**Films with (001) faces that contain nitrogen screened by minimum direct gap**

Which of 13 films with (001) faces that contain nitrogen has a minimum direct gap of 1.842 eV, within 0.100 eV? The minimum direct gap is calculated with r2SCAN in VASP, one candidate at a time.

For each candidate, the mean nearest-neighbour distance is already known from previous calculations. The table lists these values.

| candidate | crystal structure | film | mean nearest-neighbour distance (Å) |
|---|---|---|---|
| YN(001) | rock salt | 14.6 Å | 2.384 |
| YWN3(001) | C2/c | 8.7 Å | 1.926 |
| YSc4N5(001) | I4/m | 4.6 Å | 2.150 |
| Hf2N2O(001) | C2/c | 9.6 Å | 2.026 |
| SiN2(001) | Pa-3 | 11.1 Å | 1.604 |
| TaNO(001) | P2_1/c | 5.2 Å | 1.917 |
| Sc2AlN3(001) | C2/m | 17.7 Å | 2.085 |
| GaAlN2(001) | – | 8 Å, Ga at the surface | 2.017 |
| ScAlN2(001) | – | 8 Å, Sc at the surface | 2.017 |
| HfMoN2O2(001) | C2/m | 13.0 Å | 1.879 |
| InAlN2(001) | – | 8 Å, In at the surface | 2.020 |
| AlN(001) | rock salt | 6.1 Å | 2.002 |
| AlGaInN3(001) | P2_1 | 9.8 Å | 1.899 |

Among films with (001) faces that contain nitrogen, a larger mean nearest-neighbour distance mostly goes with a smaller minimum direct gap, according to earlier results. The search uses this as a guide.

Sc2AlN3(001) is calculated first. The result is 1.265 eV. That is too low, so the next candidate has a smaller mean nearest-neighbour distance: AlN(001), with 2.002 Å. It gives 3.750 eV. A linear estimate through the last two points gives a mean nearest-neighbour distance of about 2.066 Å. The nearest candidate still untried is Hf2N2O(001), at 2.026 Å, and it gives 1.219 eV. The result is below the target. A crystal with a smaller mean nearest-neighbour distance is next, GaAlN2(001) at 2.017 Å, and it gives 3.279 eV. Too high. The search moves to a larger mean nearest-neighbour distance and takes InAlN2(001) (2.020 Å). Its result is 1.827 eV. With 1.827 eV, InAlN2(001) meets the target. In total, five runs were made.